At which biaxial strain in the (100) plane does the mean nearest-neighbour distance of TiSnS4 (Cm) reach 2.4436 Å, to within 0.0010 Å? Calculations with r2SCAN+D3(BJ) in VASP can answer that. Not every setting is open to calculation. Runs can be carried out at -3, -2, -1 and 0 % only.

The search opens at 0 %, with a result of 2.4665 Å. It is well established that stretching a crystal usually moves its atoms apart. Given that the current value is too high, -2 % is the natural next choice, and it yields 2.4508 Å. A linear estimate puts the target at about -2.9 %. With -3 % as the closest available setting, the calculation returns 2.4433 Å. Close enough: the search is complete.